Searching crystals of space group Imm2 for a target minimum direct gap

In this example we had 12 crystals of space group Imm2 and wanted to find one with a minimum direct gap of 0.580 eV, within 0.080 eV. We calculated the minimum direct gap with PBEsol in GPAW 26.7.0, one candidate at a time.

The following table shows the mean nearest-neighbour distance for each candidate, taken from earlier calculations.

```
candidate  mean nearest-neighbour distance (Å)
Ti2SiSnO8                                 1.87
AlIn2P3                                   2.42
Si7Sn3                                    2.43
ZnSiO3                                    1.84
LaYAl2O6                                  1.98
Si2Ge                                     2.37
Al5AsP4                                   2.38
Li2SnTe3                                  2.71
B3SbAsP                                   2.06
Cd3SeS2                                   2.54
Si2Sn                                     2.43
Zn5Te4Se                                  2.55
```

We used a trend seen in earlier results for crystals of space group Imm2: those with a larger mean nearest-neighbour distance mostly had a smaller minimum direct gap. This guided which candidate we picked.

We began with LaYAl2O6 and obtained a minimum direct gap of 4.101 eV.

The result was above the target. We therefore picked Li2SnTe3, with a larger mean nearest-neighbour distance of 2.71 Å, and got 0.525 eV.

Its result fell within the tolerance of the target, and we ended the search after two runs.